The aim of this search is to find the biaxial strain in the (111) plane at which the Fermi velocity of MnIrSb (half-Heusler) reaches 4.120 ×10⁵ m/s, within 0.010 ×10⁵ m/s. Each run is a WC calculation in GPAW. The crystal structures used here were relaxed beforehand with PBEsol. Runs are available only at the following settings: 0, +0.75, +1.5 and +2.25 %.

At +1.5 %, the first calculation gives 4.161 ×10⁵ m/s. The result lies above the target. With only one run, the direction is not yet known, so the next run is placed at 0 %. It gives 4.338 ×10⁵ m/s. The result moved away from the target. The search therefore turns to the other side, at +2.25 %, which gives 4.093 ×10⁵ m/s. At this point the search stops with no match. The results for +1.5 % and +2.25 % enclose the target of 4.120 ×10⁵ m/s, but both lie outside the tolerance, and no setting exists between them. The closest result belongs to +2.25 %, which gives 4.093 ×10⁵ m/s. A straight line through the two results meets the target at about +1.95 %.